### Searching crystals of space group Amm2 for a wanted effective electron mass

Here it is shown how one of 10 crystals of space group Amm2 can be found with an effective electron mass within 0.02 mₑ of 0.62 mₑ. Each calculation is made with r2SCAN in VASP and covers a single candidate. Before these calculations, the crystal structures had been relaxed with PBE. Before the search is started, the known values of band gap for the candidates are listed, taken from earlier calculations.

\begin{tabular}{lr}
\hline
candidate & band gap (eV) \\
\hline
Ga3AlAs4 & 0.8 \\
GeSnO3 & 1.5 \\
HfGeO3 & 2.8 \\
Cd2Hg2SeS3 & 0.3 \\
Zn3CdSe4 & 1.4 \\
NaLaHf2S6 & 1.2 \\
Si14GeSn & 0.6 \\
KScZr2O6 & 3.9 \\
GeSiO3 & 3.2 \\
Zn3CdTe4 & 1.3 \\
\hline
\end{tabular}

From earlier results it is known that, for crystals of space group Amm2, the effective electron mass is mostly larger when the band gap is larger. This rule, which is limited to crystals of space group Amm2, is followed here. First, Cd2Hg2SeS3 is calculated, and a value of 0.05 mₑ is found. The value is too low. The next candidate is therefore GeSnO3, whose band gap of 1.5 eV is larger, and 0.35 mₑ is found for it. A straight line through the last two results puts the target at a band gap of about 2.6 eV. Of the remaining candidates, HfGeO3 comes nearest, with 2.8 eV, and gives 0.56 mₑ. If a straight line is drawn through the last two results, the target is expected at a band gap of about 3.2 eV. The closest candidate left is GeSiO3 (3.2 eV), for which 0.57 mₑ is obtained. The result lies below the target. For this reason KScZr2O6 is taken next, as its band gap is larger (3.9 eV). A value of 1.73 mₑ is obtained. The search ends without a match. From the results obtained so far and the rule used to guide the search, the wanted crystal is expected to have a band gap between 3.2 eV and 3.9 eV, but none of the untried candidates falls in that range. The closest result, 0.57 mₑ, was obtained for GeSiO3.